This entry determines, by calculations with r2SCAN+rVV10 in the unnamed plane-wave code, the share of Ga replaced by Pb that brings the lattice parameter a of GaTlSeS (P-6m2) to 3.8389 Å within 0.0060 Å. Results can be obtained at 0, 5.56, 12.5 and 25 % and at no other setting.

Starting at 25 %, one obtains 3.9188 Å. At the extreme setting used first, the value was too high. This leaves only the settings on one side to be tried. The run at 5.56 % gives 3.8585 Å.

Further along in the same direction, at 0 %, the result is 3.8261 Å. The search ends without a setting within the tolerance. Neighbouring settings 0 % and 5.56 % give results on either side of 3.8389 Å. Of these, 0 % is closer, with 3.8261 Å. Interpolating linearly places the target at about 2.2 %.